## Picking a crystal by its minimum direct gap from crystals that contain silicon

Among 11 crystals that contain silicon, we want one whose minimum direct gap comes to 4.75 eV, within 0.20 eV. The calculations use PBEsol in VASP 6.6.1, one candidate at a time. The table below lists the mean nearest-neighbour distance for each candidate, taken from earlier calculations.

| candidate | structure | mean nearest-neighbour distance (Å) |
|---|---|---|
| Si2GeN4 | Imma | 1.827 |
| ZrSiO4 | Cmc2_1 | 1.682 |
| ZrSiO4 | I4_1md | 1.806 |
| Y2HfSiO7 | Cm | 1.851 |
| CdSiO3 | C2/m | 1.816 |
| Si5SnN8 | F-43m | 1.856 |
| MgSiO3 | C2/c | 1.703 |
| Hf3SiO8 | P2/m | 1.946 |
| Si7Sn | I-42m | 2.379 |
| CrSi2 | P6_222 | 2.453 |
| Si3Bi4O12 | I-43d | 1.757 |

Earlier results for crystals that contain silicon show that those with a larger mean nearest-neighbour distance mostly have a smaller minimum direct gap. We use this to guide our choice.

Our first candidate, ZrSiO4 (I4_1md), gives 2.93 eV.

Since the result is too low, the next candidate should have a smaller mean nearest-neighbour distance. We take ZrSiO4 (Cmc2_1) (1.682 Å) and get 5.02 eV.

If we draw a straight line through the last two results, the target falls at a mean nearest-neighbour distance of about 1.698 Å. The closest remaining candidate is MgSiO3 (1.703 Å), which gives 4.73 eV.

So this is the crystal we were looking for, and the search stops here after three runs.